## MgCdS2 (P3m1): setting the volume per atom by biaxial strain in the (10-10) plane

Our goal here: a volume per atom of 23.80 Å³ for MgCdS2 (P3m1), within 0.03 Å³, by choosing the right biaxial strain in the (10-10) plane. All runs are done with r2SCAN in the unnamed code. You can pick from -1, 0, +1 and +2 %, and no other settings are possible for the runs.

At 0 %, our first calculation gives 24.04 Å³. It helps to remember that stretching a crystal usually gives it more volume. Our value is too high, so -1 % is the next setting on the right side, and it gives 23.81 Å³. This is within the tolerance of the target, so the search stops here.